**On the biaxial strain in the (100) plane needed for a given mean nearest-neighbour distance in AlWO4 (C2/m)**

Which biaxial strain in the (100) plane gives AlWO4 (C2/m) a mean nearest-neighbour distance of 1.9015 Å, within 0.0006 Å, is determined here by calculations with HSE06 in VASP. Runs could be performed at 0, +1, +2 and +3 % and at no other settings.

A first calculation at 0 % gives 1.8976 Å. The value so far was too low. Since stretching a crystal usually moves its atoms apart, the next run moved to +1 %, which gave 1.9019 Å. That result is within the tolerance, and no further runs were needed. Between the runs, interpolation gives about +0.91 % as the point where 1.9015 Å is reached exactly.